# Finding the share of Se replaced by S that gives Zn4TeSe3 (Amm2) a target lattice parameter c

At which share of Se replaced by S does the lattice parameter c of Zn4TeSe3 (Amm2) reach 11.15 Å, within 0.02 Å? Calculations with PET-MAD-S 1.6 in UPET answer this. Calculations are available only at the following settings: 0, 33.3, 66.7 and 100 %.

The first run, at 33.3 %, gives 11.43 Å.

The result exceeds the target. A second run at 0 %, needed to find the direction, yields 11.56 Å.

Reversing direction, the run at 66.7 % gives 11.29 Å.

The last step went the right way but not far enough, so 100 % comes next. It gives 11.16 Å.

The search is complete, since the result now meets the target of 11.15 Å within the tolerance. It used four runs.